The strain along [001] under uniaxial stress at which W7Mo (P-4m2) has the wanted transverse strain

I looked for the strain along [001] under uniaxial stress at which the transverse strain of W7Mo (P-4m2) hits −0.299 % (tolerance 0.030 %), using PBE in GPAW. Runs are only available at -1.6, -0.8, +0.8 and +1.6 %.

I started at +0.8 % and got −0.156 %. The value is too high, and since a crystal that is stretched in one direction usually shrinks across it, the next run uses +1.6 %. It gives −0.307 %. That meets the target of −0.299 % within the tolerance, so no further runs are needed. Between the runs, exactly −0.299 % corresponds to about +1.558 % by interpolation.